Among 9 crystals that contain germanium, find one with a mean nearest-neighbour distance of 2.48 Å (tolerance 0.03 Å). Calculations: SevenNet-l3i5 in SevenNet 0.13.0, one candidate per run. Each candidate's mean atomic mass is known in advance:

| candidate | structure | mean atomic mass (u) |
|---|---|---|
| SiGeSnN4 | P2_1/m | 39.4 |
| Si5GeSnC5 | P3m1 | 32.7 |
| NiPdGe2 | Pmc2_1 | 77.6 |
| IrGe | C2/m | 132.4 |
| TiCr2Ge6 | C222 | 65.3 |
| CdGeP2 | I-42d | 61.7 |
| Ca3GeN | Pm-3m | 41.4 |
| NiPdPt2Ge4 | P2_1 | 105.7 |
| HfSiGe2O8 | Pmmm | 40.0 |

Earlier results for crystals that contain germanium show that a higher mean atomic mass mostly goes with a larger mean nearest-neighbour distance, which guides the choice here.

The first candidate is NiPdGe2, with a mean nearest-neighbour distance of 2.42 Å. As the value fell short of the target, NiPdPt2Ge4, whose mean atomic mass is higher at 105.7 u, was calculated next and gave 2.47 Å. It matches 2.48 Å, which ends the search after two runs.